Which of 13 crystals that contain barium has a maximum zone-centre phonon frequency without LO shift of 1475.78 cm⁻¹, within 30.00 cm⁻¹? The maximum zone-centre phonon frequency without LO shift is calculated with r2SCAN in VASP for one candidate at a time. The mean atomic mass of each candidate is already known and is listed below.

```
candidate                  mean atomic mass (u)
Ba2HfTiO6 (Fm-3m)                          59.7
BaFe2As2 (I4/mmm)                          79.8
BaGa2H2 (P-3m1)                            55.8
Ba2TiPbO6 (P4mm)                           62.6
BaPd2 (cubic Laves)                       116.7
Ba3BiN (Pm-3m)                            127.0
Ba2TaFeO6 (Fm-3m)                          60.7
BaCd2Sb2 (P-3m1)                          121.1
Ba2BiPO6 (Fm-3m)                           61.1
BaCd2P2 (P-3m1)                            84.8
BaCd2As2 (P-3m1)                          102.4
BaMoO3 (cubic perovskite)                  56.3
BaAgBi (P6_3/mmc)                         151.4
```

Among crystals that contain barium, a higher mean atomic mass mostly goes with a smaller value of maximum zone-centre phonon frequency without LO shift, according to earlier results. The search makes use of this.

Starting with Ba2TiPbO6, the maximum zone-centre phonon frequency without LO shift is found to be 719.26 cm⁻¹.

The result lies below the target. The search therefore moves to BaGa2H2, whose mean atomic mass is lower at 55.8 u, and obtains 1478.44 cm⁻¹.

This crystal matches the target 1475.78 cm⁻¹, so the search stops here after two runs.